### Finding the number of layers that gives SnTeS (P3m1) a chosen mean nearest-neighbour distance

Runs in VASP 6.6.1 with rev-vdW-DF2 are used to find the number of layers at which the mean nearest-neighbour distance of SnTeS (P3m1) comes to 2.7586 Å, to within 0.0007 Å. The choice is restricted to 1, 2, 3 and 5 layers.

Starting at 1 layer, the value comes out at 2.7453 Å. Since the first run sat at the edge of the available settings and its value was too low, the remaining settings all lie on one side. Of these, 2 layers is tried next and gives 2.7503 Å.

That moved towards the target without reaching it, so the next run goes further, to 3 layers. It gives 2.7552 Å. Right direction, too short a step. At 5 layers, further on, the value is 2.7583 Å. This is close enough, and the search ends.